For FeGe (P2_13), we search for the biaxial strain in the (001) plane that brings the density to 8.099 g/cm³, accepting any result within 0.020 g/cm³. All runs use PET-OMat-S in UPET. Runs are available at 0, +1.5, +3 and +4.5 % and at no other settings.

The search opens with a run at +1.5 %, which gives 8.263 g/cm³. The value obtained so far is too high. Since stretching a crystal usually lowers its density, the next run uses +3 %, which gives 8.095 g/cm³. The result is close enough to the target of 8.099 g/cm³, and no further runs are needed.